Screening crystals that contain magnesium for a wanted minimum direct gap

Using CP2K 2026.2 with PBE, candidates among 15 crystals that contain magnesium are calculated one by one until one has a minimum direct gap of 1.14 eV, within 0.10 eV. All calculations start from structures relaxed with PBEsol.

Listed below is the mean atomic mass of every candidate, known in advance.

| candidate | structure | mean atomic mass (u) |
|---|---|---|
| MgNb2O6 | P2_1/c | 34 |
| Mg2CrMoO8 | Amm2 | 27 |
| KMgF3 | cubic perovskite | 24 |
| Mg4Cd4Se3S5 | R3m | 59 |
| Mg2Zn3O5 | R3m | 32 |
| MgZnW2O8 | P2 | 49 |
| LaMgScO4 | I4mm | 39 |
| MgSc4ZnO8 | F-43m | 28 |
| Mg3CdHgSe4S | Pm | 73 |
| Mg6ZnSe7 | R-3m | 55 |
| MgSc2ZrO6 | P2_1/c | 30 |
| BaMgHfTiO6 | F-43m | 48 |
| ScAlMgO4 | R3m | 23 |
| Mg2SiSnO6 | R3 | 29 |
| Mg2ZnO3 | I4/mmm | 27 |

Choice of candidate uses a trend from earlier results: among crystals that contain magnesium, those with a higher mean atomic mass mostly have a smaller minimum direct gap.

1. First candidate: MgSc2ZrO6, with a minimum direct gap of 4.10 eV.
2. The result is above target. Next comes Mg6ZnSe7, whose mean atomic mass is higher at 55 u, and it gives 1.42 eV.
3. A straight line through the last two results puts the target at a mean atomic mass of about 58 u. Nearest among those left is Mg4Cd4Se3S5 (59 u), which gives 1.09 eV.

It meets the target of 1.14 eV. This is the crystal sought.